Which of the crystals that contain sulfur has the transverse speed of sound I want?

Among 12 crystals that contain sulfur, I looked for a transverse speed of sound of 2.802 km/s to within 0.050 km/s, calculating one candidate at a time with WC in SIESTA.

I started from the known mean atomic mass of each candidate:

```
candidate  structure  mean atomic mass (u)
ZnHgS2        P6_3mc                 82.52
LaS        rock salt                 85.48
Pb2SeS          R-3m                131.36
In2S3           R-3c                 65.16
InAgSeS          R3m                 83.43
CdS        rock salt                 72.23
ZnS         wurtzite                 48.72
AlInS3           R3c                 47.60
Pb2SeS        P4/mmm                131.36
LiYS2           R-3m                 39.99
CdS         wurtzite                 72.23
Pb4SeS3        Pm-3m                125.49
```

In earlier results for crystals that contain sulfur, a higher mean atomic mass is mostly paired with a lower transverse speed of sound. I used that pattern to decide which candidate to try.

1. First up is ZnHgS2, with a transverse speed of sound of 1.630 km/s.
2. The result is below the target, so I picked LiYS2, whose mean atomic mass is lower at 39.99 u. It gives 3.227 km/s.
3. A straight line through the last two results puts the target at a mean atomic mass of about 51.31 u. Of the remaining candidates, ZnS comes nearest (48.72 u), and it gives 2.785 km/s.

This is the crystal I was looking for, and the search ends after three runs.